This search goes through 11 crystals that contain gadolinium to find one with a net spin moment per atom of 0.513 μB, within 0.100 μB. The net spin moment per atom is calculated for one candidate at a time, using LDA in VASP 6.6.1.

Here is the volume per atom of each candidate, taken from earlier calculations.

| candidate | volume per atom (Å³) |
|---|---|
| GdYO3 (P3m1) | 13.195 |
| NaGdS2 (R-3m) | 21.682 |
| LaGdB8C4 (I4/mmm) | 8.971 |
| Gd2CuO4 (I4/mmm) | 12.152 |
| GdAlO3 (P3m1) | 11.666 |
| LaGdO3 (P3m1) | 14.521 |
| GdGa3O6 (R3) | 10.445 |
| GdSb (rock salt) | 28.645 |
| GdGaO3 (R3c) | 10.864 |
| Gd2O3 (P-3m1) | 13.482 |
| BaGd (CsCl type) | 38.620 |

To choose among the candidates, we lean on earlier results for crystals that contain gadolinium. In those, a larger volume per atom mostly came with a larger net spin moment per atom.

We start with GdGa3O6, which gives 0.700 μB.

To bring the value down, we choose a crystal with a smaller volume per atom, namely LaGdB8C4 (8.971 Å³). The result is 0.475 μB.

So this crystal matches within the tolerance, and the search stops here.